The minimum direct gap was to come to 5.1 eV, within 0.2 eV, for one of 9 crystals of 5 elements. The candidates were calculated singly with r2SCAN in GPAW. Values of the volume per atom from earlier calculations are given below for all candidates.

| candidate | structure | volume per atom (Å³) |
|---|---|---|
| Cs2BaSnBr2Cl4 | I4/mmm | 40.738 |
| CsKHfH6O6 | R3 | 11.831 |
| CsCdCO3F | P-6m2 | 15.650 |
| KCdCClO3 | P-6m2 | 16.297 |
| Ge2Sn6Te2Se5S | Pm | 28.343 |
| In2CuAgTe2Se2 | C2 | 29.044 |
| ZnAg2GeSe2S2 | Fmm2 | 23.090 |
| Mg2Cd2Te2SeS | Pmm2 | 29.741 |
| BaSrZrSnO6 | F-43m | 14.100 |

The choice was guided by earlier results for crystals of 5 elements, in which a larger volume per atom mostly went with a smaller minimum direct gap.

1. The search began with ZnAg2GeSe2S2, which gave 0.4 eV.
2. The result was too low. Next came CsKHfH6O6, with a smaller volume per atom of 11.831 Å³, which gave 5.7 eV.
3. A linear estimate from the last two results pointed to a volume per atom of about 13.106 Å³. The nearest remaining candidate was BaSrZrSnO6 (14.100 Å³), which gave 5.1 eV.

The crystal sought had been found, after three runs.